# Matching a wanted volume per atom with one of the crystals that contain chromium

We look for a volume per atom of 15.3 Å³, within 0.4 Å³, among 8 crystals that contain chromium, calculating one candidate at a time with PBE in the unnamed plane-wave code.

This table lists the known mean atomic mass of each candidate.

```
candidate   structure  mean atomic mass (u)
NbCrC2          P-6m2                  42.2
CrTl2Pb2O6     I4/mmm                  88.3
CrNiTe2         P-3m1                  91.5
V2CrWN2          P4mm                  61.0
Cr3AlCd2S8       R-3m                  47.4
Ti4CrFe2Cu        R3m                  52.3
Zr2TiCrN4        P2/m                  42.3
CrN         rock salt                  33.0
```

We can use a trend from earlier results: in crystals that contain chromium, a higher mean atomic mass usually comes with a larger volume per atom.

Candidate one is Zr2TiCrN4, and its volume per atom is 10.7 Å³. This lies below the target. A crystal with a higher mean atomic mass comes next, namely Ti4CrFe2Cu (52.3 u), and the result is 13.5 Å³. From the last two results, a linear estimate gives a mean atomic mass of about 58.7 u. We take V2CrWN2, the nearest remaining crystal at 61.0 u, and get 10.5 Å³. The result for V2CrWN2 moved away from the target, against the rule of thumb, so mean atomic mass is not all that counts. We continue the search. Since the value is too low, the next candidate has a higher mean atomic mass: CrTl2Pb2O6 with 88.3 u, giving 15.4 Å³. This is the crystal we were looking for.